Which strain along [100] under uniaxial stress brings the minimum direct gap of Li4ScNbN4 (P2/m) to 1.01 eV, within 0.01 eV, was established by successive PBEsol calculations with VASP 6.6.1. Calculations are available only at -3, -2, -1 and 0 %, so the search is confined to these settings.

At −3 %, the initial run yields 1.07 eV. With the first run placed at one end of the range of settings and its result too high, the remaining candidates all lay on one side, and the following run, at −2 %, gave 1.04 eV. According to a linear estimate from the last two runs, the target lies near −1.0 %. At −1 %, the nearest setting available, the calculation yields 1.01 eV. This is close enough to the target of 1.01 eV, and the search ended after three runs.

All runs mentioned in the preceding account are summarized below in their original order.

\begin{tabular}{lr}
\hline
strain (\%) & minimum direct gap (eV) \\
\hline
-3 & 1.07 \\
-2 & 1.04 \\
-1 & 1.01 \\
\hline
\end{tabular}